Finding the pressure at which the density of K2TaNbO6 (Fm-3m) is 5.889 g/cm³, within 0.010 g/cm³, took several r2SCAN calculations in VASP, which I describe below. I should add that I can only run the calculations at 0, 2.5, 5 and 7.5 GPa and at nothing in between.

At 7.5 GPa, the first calculation came out at 5.958 g/cm³.

The value so far was too high, and since pressure raises the density, the next setting had to lie on the side that corrects this. I chose 5 GPa, which gave 5.893 g/cm³. Since this lies within the tolerance, the search was complete after two runs.